Finding the biaxial strain in the (0001) plane that gives SnS2 (P6_3mc) the wanted in-plane stress

We want to know at what biaxial strain in the (0001) plane the in-plane stress of SnS2 (P6_3mc) comes to 2.33 GPa, give or take 0.20 GPa. To find out, we run PBE+D3(BJ) in the unnamed code. The available settings are -1.6, -0.8, +0.8 and +1.6 %. Nothing in between can be computed.

We start at −1.6 % and get −2.54 GPa. It helps to remember that more stretching needs more tensile stress. Our value is too low, so +0.8 % is the next setting on the right side, and it gives 1.14 GPa. From the last two runs, a linear estimate puts the target at roughly +1.58 %. We run at +1.6 %, as close as we can get, and obtain 2.20 GPa. The run at +1.6 % gives 2.20 GPa, which is within tolerance. The search took three runs.